Which of 8 crystals that contain potassium has a band gap of 2.7 eV, within 0.1 eV? I calculated the band gap with r2SCAN+D3(BJ) in the unnamed code, one candidate at a time. The table below lists the formation energy for every candidate, taken from earlier calculations.

| candidate | formation energy (eV/atom) |
|---|---|
| K4CdAsP (R3m) | -0.5075 |
| K3In3Bi2 (P-6m2) | -0.1456 |
| KZr2BiO6 (C2/m) | -2.6937 |
| K3Au3Bi2 (P-6m2) | -0.0726 |
| K2MgZnF6 (Fm-3m) | -3.2363 |
| K3Na3Bi2 (P-6m2) | -0.4778 |
| KHf2BiO6 (C2/m) | -2.7217 |
| KYS2 (R-3m) | -2.2944 |

Earlier results offer a useful hint for crystals that contain potassium. Those with a higher formation energy mostly have a smaller band gap, so I chose with that in mind. The first candidate is K3Au3Bi2, and its band gap comes out as 0.0 eV. That is too low, so next comes a crystal with a lower formation energy: KYS2, with -2.2944 eV/atom. It gives 2.7 eV. That meets the target of 2.7 eV, so this crystal is the one.